**The search for a specified longitudinal speed of sound among crystals that contain platinum**

Among 9 crystals that contain platinum, we seek one with a longitudinal speed of sound of 4.042 km/s (within 0.070 km/s). Candidates are calculated singly, with r2SCAN in VASP, until one meets this.

The table below lists the volume per atom of each candidate, taken from earlier calculations.

```
candidate,volume per atom (Å³)
PtPb (NiAs type),22.430
NbPtSi (Pnma),15.193
AgPt (P4/mmm),16.212
HgPt (P4/mmm),17.752
TiPt3 (Cu3Au type),15.100
Al3Pt5 (Cmmm),14.561
Pt3Ge (Cu3Au type),15.249
MnPtSb (half-Heusler),19.960
AlPt (P2_13),14.505
```

Since earlier results for crystals that contain platinum show the longitudinal speed of sound mostly to be lower when the volume per atom is larger, the candidates are chosen with this in mind. The first candidate is AgPt, whose longitudinal speed of sound comes out as 3.850 km/s. As the result lies below the target, the next choice is Pt3Ge, with a smaller volume per atom of 15.249 Å³. It gives 4.087 km/s. Since this agrees with 4.042 km/s, the crystal sought has been found, after two runs.